Among 12 crystals that contain silicon, I looked for one with a minimum direct gap of 0.4 eV (within 0.1 eV), calculating candidates one by one with PBE in VASP 6.6.1. From earlier calculations, the mean nearest-neighbour distance is already available for all candidates:

```
candidate	structure	mean nearest-neighbour distance (Å)
SiPbO4	I4_1md	1.831
SiSn3O8	C2/m	1.921
CdSiAs2	I-42d	2.465
In2Cd3SiO8	Cm	2.019
Sc2CdSi2O8	P-3c1	1.743
Zr2PdPtSiGe	Pmm2	2.648
In2SiGeO7	Cm	1.775
CdSiGe2S5	Cm	2.393
Si5SnPbC5	P3	2.002
OsSi	P2_13	2.387
Mg2SiSnO6	Cm	1.884
Li6WSiO8	Pm	1.797
```

The choice of the next candidate is guided by earlier results for crystals that contain silicon, in which a larger mean nearest-neighbour distance mostly coincided with a smaller minimum direct gap. The first candidate is SiSn3O8, with a calculated minimum direct gap of 1.0 eV. That is too high, so the next candidate should have a larger mean nearest-neighbour distance: Si5SnPbC5, at 2.002 Å. It gave 1.5 eV. This result for Si5SnPbC5 runs against the expected trend, so the mean nearest-neighbour distance cannot be relied on entirely. Since the result is above the target, I chose a crystal with a larger mean nearest-neighbour distance, namely OsSi (2.387 Å), which gave 0.6 eV. Draw a straight line through the last two points. It reaches the target at a mean nearest-neighbour distance of roughly 2.473 Å. CdSiAs2, at 2.465 Å, is the closest match left. It gives 0.4 eV. That matches the target of 0.4 eV, so this crystal is the one looked for.